I searched for the biaxial strain in the (100) plane at which the mean nearest-neighbour distance of Zn2CdHgS4 (Cm) is 2.3745 Å, give or take 0.0010 Å, using AM05 in SIESTA 5.4.2. Runs are possible at -3, -2, -1 and 0 % and at no setting in between.

I started at -2 %, which gave 2.3780 Å. With the current value too high, and given that stretching a crystal usually moves its atoms apart, the sensible next step was -3 %. It produced 2.3707 Å. Neither of the adjacent settings -3 % and -2 % gets within the tolerance, although 2.3745 Å lies between what they give. The best of them is -2 %, with 2.3780 Å. By linear interpolation the target would be reached at about -2.5 %, which is not one of the available settings.